Our goal here: a minimum direct gap of 2.30 eV for Cs2Pb2I3Cl3 (Pmm2), within 0.01 eV, by choosing the right pressure. All runs are done with HSE06@PBE in GPAW. All structures used here were first relaxed with PBE. The available settings are 0, 0.5, 1 and 1.5 GPa. Nothing in between can be computed.

We start at 0 GPa and get 2.42 eV. The first run used the setting at one end of the range, and its result was already too high. That leaves only the settings on one side, so the next run uses 0.5 GPa, which gives 2.35 eV. A linear estimate from the last two runs points to about 0.86 GPa. We take 1 GPa, the closest available setting, and get 2.30 eV. This value is close enough to the target, and we stop after three runs.

The table below lists every run described above, in the order in which it was made.

```
pressure (GPa)  minimum direct gap (eV)
0                                  2.42
0.5                                2.35
1                                  2.30
```